I wanted to find the shear strain between [010] and [001] at which CoPt3Si4 (Pm) has a mean nearest-neighbour distance of 2.347 Å (tolerance 0.001 Å), so I ran Quantum ESPRESSO with PBEsol at several settings. Of all the settings, only 0, +1.5, +3 and +4.5 % are open to me for runs.

I started at +3 % and got 2.343 Å.

That is too low, and from one run I couldn't tell which way to go, so I tried +1.5 % next. It gave 2.347 Å. This is close enough to 2.347 Å, and the search ended with that run.